The question here is at which biaxial strain in the (001) plane the volume per atom of SiGe3O8 (P2) reaches 8.99 Å³, within 0.01 Å³, and we answer it with PET-OMat-S calculations in UPET. Runs are only possible at the following settings: -1, -0.5, 0, +0.5 and +1 %.

The search begins at 0 %, where the value is 9.11 Å³. Our current value is too high. Physics points the way here: stretching a crystal usually gives it more volume. Following that, we moved to −1 % and obtained 8.99 Å³. This lies within the tolerance of the target, so the search ends here, after two runs.